Candidates for a given band gap from crystals that contain oxygen

We look for a crystal among 14 crystals that contain oxygen whose band gap is 4.75 eV, to within 0.20 eV. Each candidate is calculated in turn, using HISS+SOC in the unnamed code.

The known mean atomic mass of each candidate is given in the following table.

| candidate | mean atomic mass (u) |
|---|---|
| PdRhO2 (R-3m) | 60.3 |
| IrO2 (rutile) | 74.7 |
| Ba2ZnWO6 (Fm-3m) | 62.0 |
| MgV2O6 (C2/m) | 24.7 |
| PdRuO2 (R-3m) | 59.9 |
| PdIrO2 (R-3m) | 82.7 |
| SrPtS2O (Cmcm) | 72.6 |
| SiSn3O8 (Cmmm) | 42.7 |
| BaO (P6_3/mmc) | 76.7 |
| MgTa2O6 (C2/m) | 53.6 |
| WO3 (ReO3 type) | 58.0 |
| Sr2ZnWO6 (I4/m) | 52.0 |
| Ca2ZnWO6 (I4/m) | 42.5 |
| Ba2IrO4 (I4/mmm) | 75.8 |

Among crystals that contain oxygen, a higher mean atomic mass mostly goes with a smaller band gap. The search uses this rule to choose the next candidate. The calculation for PdRhO2 comes first. It yields 0.00 eV. The value is below the target. The next candidate needs a lower mean atomic mass. Ca2ZnWO6 has 42.5 u and gives 5.43 eV. From a linear estimate through the last two points, the target lies at a mean atomic mass of about 44.7 u. SiSn3O8, at 42.7 u, comes closest and returns 4.80 eV. The tolerance is met by this crystal. The search took three runs in total.